Finding the right pressure for a chosen volume per atom in Co2PdRuSi8 (Pmmm)

The question here is which pressure brings the volume per atom of Co2PdRuSi8 (Pmmm) to 13.528 Å³, within 0.050 Å³. We answer it with r2SCAN calculations in the unnamed code. Only 0, 4, 8, 12 and 16 GPa are available as settings for the runs.

A first calculation at 0 GPa yields 13.794 Å³. Physics gives a clear hint here, since pressure lowers the volume per atom. As the value so far is too high, the next step is 8 GPa, which yields 13.248 Å³.

The last two runs, joined by a straight line, reach the target at roughly 3.9 GPa. So the next run is at 4 GPa, the nearest setting available, giving 13.504 Å³. That is close enough, and the search ends.